The task is to identify which of 13 crystals that contain sodium has a mean nearest-neighbour distance of 2.78 Å within 0.03 Å. Candidates are calculated one after another with r2SCAN, using VASP.

The following table gives the known mean atomic mass of each candidate.

```
candidate	structure	mean atomic mass (u)
NaScO2	R-3m	24.99
NaCu4S3	P4/mmm	46.67
NaHgSb	P6_3/mmc	115.11
Na3AlP2	Ibam	26.32
NaLaZr2O6	Fm-3m	44.03
NaLaNb2O6	P4/mmm	44.37
Na7Ag2P3	C2/m	39.13
NaGaS2	I-42d	39.21
NaNbO3	cubic perovskite	32.78
K2NaAlF6	Fm-3m	24.22
NaAgCl2	P-3m1	50.44
NaLuCo4O8	F-43m	40.12
NaAgCl2	P4/mmm	50.44
```

For crystals that contain sodium, a higher mean atomic mass has been found in earlier results to go mostly with a larger mean nearest-neighbour distance, and the selection was guided accordingly.

For NaScO2, the first candidate, the mean nearest-neighbour distance is calculated to be 2.21 Å. With the result below the target, NaAgCl2 (P-3m1) is selected next for its higher mean atomic mass of 50.44 u. This yields 2.78 Å. This crystal is thus the one sought, and no further candidates were calculated. In total, two runs were made.